Biaxial strain in the (0001) plane needed for a given mean nearest-neighbour distance in Ta2NbO6 (P-3m1)

This entry records a search for the biaxial strain in the (0001) plane at which Ta2NbO6 (P-3m1) attains a mean nearest-neighbour distance of 2.1299 Å to within 0.0020 Å, using CHGNet 0.3.0 in the chgnet package. Calculations for this entry are available only at -2.4, -1.2, 0, +1.2 and +2.4 %.

The opening run is made at 0 % and comes out at 2.1186 Å. This is too low, and since a single run does not show which way to go, a second one is made at +1.2 %, giving 2.1046 Å.

By a linear estimate from the last two runs, the target should lie near -1.0 %. Using the closest available setting, -1.2 %, gives 2.1290 Å. The value is close enough to the target of 2.1299 Å, which ends the search after three runs.